The question here is which strain along [11-20] under uniaxial stress brings the volume per atom of Rh6Sn5B2 (P-62m) to 16.12 Å³ within 0.01 Å³. It is answered with PBEsol calculations in VASP. The choice is limited to -0.8, 0, +0.8 and +1.6 %, because runs were possible only at these settings.

We start at 0 %, which gives 16.00 Å³. Up to this point the value was too low. It is known that stretching a crystal usually gives it more volume, so the search moved to +0.8 % and obtained 16.06 Å³. From a straight line through the last two runs, the target should be reached near +1.60 %. The run at +1.6 %, the nearest available setting, gives 16.12 Å³. The result lies close enough to 16.12 Å³ to count as a match, and the search stopped here.